At which strain along [001] under uniaxial stress does the mean nearest-neighbour distance of MnO2 (P4_2/mnm) come to 1.872 Å, within 0.001 Å? This is determined by calculations with PBEsol in VASP. The available settings are limited to -1, 0, +1 and +2 %, and no runs are possible in between.

The initial calculation is made at 0 % and returns 1.867 Å. Status: the value is too low. It is known that stretching a crystal usually moves its atoms apart. Setting +2 % lies on the side this indicates, and its result is 1.875 Å. A straight line through the last two runs reaches the target at about +1.3 %. The nearest available setting, +1 %, gives 1.873 Å. This agrees with the target within tolerance, which ends the search.